Here we look for a biaxial strain in the (001) plane that brings the density of Ni3PtSi4 (Pm) to 7.638 g/cm³. The tolerance is 0.006 g/cm³. The runs use revPBE in SIESTA. Pick from -1.5, -1, -0.5 and 0 %. Those are the only settings we can run.

At 0 %, the first run gives 7.603 g/cm³. The last value was too low. Since stretching a crystal usually lowers its density, the right move is toward -0.5 %. The result there is 7.641 g/cm³.

Good, that is within the tolerance. No more runs are needed. If we interpolate between the runs, the value hits exactly 7.638 g/cm³ at about -0.461 %.